We run SevenNet 0.13.0 with SevenNet-0 at several values of the biaxial strain in the (010) plane until the mean nearest-neighbour distance of AlGaIn2O6 (Cm) lies within 0.001 Å of 1.927 Å. Runs are possible only at -0.5, 0, +0.5 and +1 %, and the search therefore stays within this set.

The first run, at 0 %, gives 1.932 Å. The current value is too high. Since stretching a crystal usually moves its atoms apart, the search moves to -0.5 %, which gives 1.928 Å. This lies within the tolerance, and the search ends after two runs.